**TaPtIrW (Pmm2): pressure required for a given lattice parameter a**

We seek the pressure that brings the lattice parameter a of TaPtIrW (Pmm2) to 2.7422 Å, within 0.0020 Å, using SevenNet-0 calculations in SevenNet 0.13.0. Restriction: the setting is limited to 0, 4, 8 and 12 GPa.

At 0 GPa, the first run gives 2.7798 Å. Result so far: too high. Known relation: pressure usually shortens the lattice parameters. Next setting accordingly: 4 GPa. Value: 2.7667 Å.

A straight line through the last two runs reaches the target at about 11.5 GPa. The nearest available setting is 12 GPa, which gives 2.7422 Å. This is close enough to the target, and the search ends here after three runs.